**Search over biaxial strain in the (001) plane for a chosen in-plane stress of Si2GeO6 (C222)**

Goal: an in-plane stress of -1.725 GPa for Si2GeO6 (C222), within 0.200 GPa, by adjusting the biaxial strain in the (001) plane. All runs use PET-OMAD-S in UPET. Only the following settings can be used for a run: -1.6, -0.8, +0.8 and +1.6 %.

I start at +0.8 %, which gives 0.913 GPa. The value so far is too high. Since more stretching needs more tensile stress, I moved to -1.6 %, which gave -1.751 GPa. This result is close enough to the target of -1.725 GPa, and I end the search after two runs.